Calculations with PBEsol in the unnamed plane-wave code are used to locate the biaxial strain in the (100) plane at which the mean nearest-neighbour distance of MnFe3 (P4/mmm) equals 2.413 Å to within 0.001 Å. Runs are available only at 0, +1, +2 and +3 %.

Run 1 at +3 %: 2.429 Å.

The result so far is too high. Since stretching a crystal usually moves its atoms apart, the next run uses +2 %, which gives 2.420 Å.

The last two results, joined by a straight line, point to about +1.2 %. We run the nearest available setting, +1 %, and obtain 2.413 Å.

The value falls inside the tolerance, and the search ends here.